Which of 10 crystals that contain gallium has an effective electron mass of 0.225 mₑ, within 0.010 mₑ? We calculated the effective electron mass one candidate at a time with PBEsol in SIESTA.

The minimum direct gap of every candidate is available from earlier calculations and is collected here.

```json
[
  {"candidate": "GaIn5P6", "structure": "P3m1", "minimum direct gap (eV)": 0.421},
  {"candidate": "AlGa3InN5", "structure": "R3m", "minimum direct gap (eV)": 0.791},
  {"candidate": "Al2Ga4AsP5", "structure": "Pmm2", "minimum direct gap (eV)": 1.528},
  {"candidate": "Ga2CdS4", "structure": "spinel", "minimum direct gap (eV)": 1.719},
  {"candidate": "CaGaInTe4", "structure": "I-4", "minimum direct gap (eV)": 0.899},
  {"candidate": "ScGaO3", "structure": "R3", "minimum direct gap (eV)": 4.026},
  {"candidate": "LuGaO3", "structure": "P6_3/mmc", "minimum direct gap (eV)": 2.590},
  {"candidate": "Ga5As4P", "structure": "R3m", "minimum direct gap (eV)": 0.586},
  {"candidate": "Sc2Al3GaN6", "structure": "Cm", "minimum direct gap (eV)": 1.596},
  {"candidate": "GaInGeO4", "structure": "R3m", "minimum direct gap (eV)": 1.479}
]
```

Earlier results for crystals that contain gallium show that those with a larger minimum direct gap mostly have a larger effective electron mass, which guides the choice among these candidates.

1. A first calculation for Ga5As4P yields an effective electron mass of 0.038 mₑ.
2. Too low, so a larger minimum direct gap was needed next. Sc2Al3GaN6, with a minimum direct gap of 1.596 eV, yields 0.424 mₑ.
3. Joining the last two results by a straight line suggests a minimum direct gap of roughly 1.075 eV. The closest remaining candidate is CaGaInTe4, at 0.899 eV, which yields 0.224 mₑ.

The result falls within the tolerance, so this is the crystal the search was looking for.